## The volume per atom of LaAu (Cmcm) as a function of pressure

To determine the pressure that gives LaAu (Cmcm) a volume per atom of 28.13 Å³ (within 0.04 Å³), I performed calculations with SevenNet-l3i5 in SevenNet 0.13.0. The available data are limited to the settings 0, 0.5, 1 and 2 GPa.

The run at 1 GPa, with which I began, gives 27.68 Å³. It is known that pressure lowers the volume per atom. With the current value too low, this points me towards 0.5 GPa, where the result is 27.90 Å³. On a linear estimate from the last two runs, the target lies at about -0.02 GPa. The next run was therefore at 0 GPa, which is as close as the settings allow, and it gives 28.14 Å³. With this result inside the tolerance, no further runs are needed. The search took three runs.